### Protocol: the strain along [11-20] under uniaxial stress needed for a target band gap of AlN (wurtzite)

At which strain along [11-20] under uniaxial stress does the band gap of AlN (wurtzite) come to 4.290 eV, within 0.010 eV? I settle this with PBE+D2 calculations in ABINIT 10.8.3. All structures used here had first been relaxed with PBEsol. I can run the calculations only at the following settings: -2.25, -1.5, -0.75 and 0 %.

I start at 0 %. The result is 4.155 eV. I began at the extreme setting of the range. That result fell short of the target, which leaves only the settings on one side. With −0.75 % I get 4.208 eV. I estimate the target at about −1.91 % with a straight line through the previous two runs. Running at −2.25 %, the nearest setting, I obtain 4.310 eV. The results at −2.25 % and −0.75 % bracket the target. Next I take −1.5 %, between the two, with a result of 4.260 eV. Result of the search: no setting qualifies. The target of 4.290 eV sits between the values from −2.25 % and −1.5 %, two neighbouring settings, and both miss the tolerance. The best I have is −2.25 %, at 4.310 eV. A straight line through both results crosses 4.290 eV at about −1.95 %.